Biaxial strain in the (001) plane as a means of setting the density of Ti6AlNi (Pm-3)

This page records a search for the biaxial strain in the (001) plane that brings the density of Ti6AlNi (Pm-3) to 5.016 g/cm³ (tolerance 0.006 g/cm³), using PBEsol as implemented in the unnamed code. The setting may take the values -1, -0.5, 0, +0.5 and +1 % and no others.

Starting at 0 %, the calculation returns 5.072 g/cm³. The result up to this point is too high. Given that stretching a crystal usually lowers its density, the setting +1 % is taken next, and it gives 5.014 g/cm³. This result is close enough to the target, within the stated tolerance, and the search ends at this point. An interpolation between the runs places the exact target of 5.016 g/cm³ near +0.966 %.